**Identification of a crystal with a given orbital moment of the most magnetic element from among crystals of space group Pmmm**

Using PBEsol in VASP, the orbital moment of the most magnetic element is calculated for one candidate after another, in order to find which of 10 crystals of space group Pmmm reaches 0.0623 μB within 0.0020 μB.

The values of maximum atomic spin moment from earlier calculations are collected in the following table.

```
candidate  max. spin moment of an atom (μB)
MnInNiRh                               3.68
MnZnNiRh                               3.41
MnAlNiAu                               3.06
MnAlNiRh                               3.48
CoCuPdPt                               1.97
FeCoPdPt                               2.98
Co2PdPt                                1.85
MnGaNiRh                               3.51
Fe2PdPt                                2.86
FeCoNiPt                               2.85
```

Among crystals of space group Pmmm, the orbital moment of the most magnetic element has in earlier results mostly fallen as the maximum atomic spin moment rises, and the search is guided accordingly.

The search begins with MnAlNiRh. Its orbital moment of the most magnetic element is calculated to be 0.0158 μB.

The result lies below the target. The next choice is therefore FeCoNiPt, whose maximum atomic spin moment of 2.85 μB is smaller. Its result is 0.0617 μB.

The search is thus complete: this crystal meets the requirement within the tolerance.